The volume per atom of W3MoO12 (I4mm) is to be brought to 13.86 Å³, within 0.01 Å³, by adjusting the strain along [001] under uniaxial stress. All runs use PBEsol in VASP 6.6.1. Only the settings -0.8, 0, +0.8 and +1.6 % are accessible to the calculations.

The search begins at +0.8 %, which gives 14.01 Å³. At this stage the result is too high. It is known that stretching a crystal usually gives it more volume. The search therefore moves to -0.8 %, where the value is 13.86 Å³. The value is sufficiently close to the target of 13.86 Å³, and the search is complete after two runs.